Question: at what pressure does the volume per atom of Ga3InSe2S2 (P3m1) reach 21.3 Å³, within 0.1 Å³? I answered this with PBE+D3(BJ) calculations in VASP 6.6.1. The setting can only take the values 0, 1.5, 3 and 6 GPa.

I began at 0 GPa and got 24.2 Å³. The value so far is too high. Since pressure lowers the volume per atom, the next setting to try is 1.5 GPa, which gives 23.2 Å³. The last two runs, joined by a straight line, reach the target at roughly 4.3 GPa. At 3 GPa, the nearest possible setting, the result is 22.4 Å³. A straight-line estimate through the last two runs gives about 5.1 GPa. Running the nearest setting, 6 GPa, yields 21.3 Å³. This meets the target within the tolerance. Total: four runs.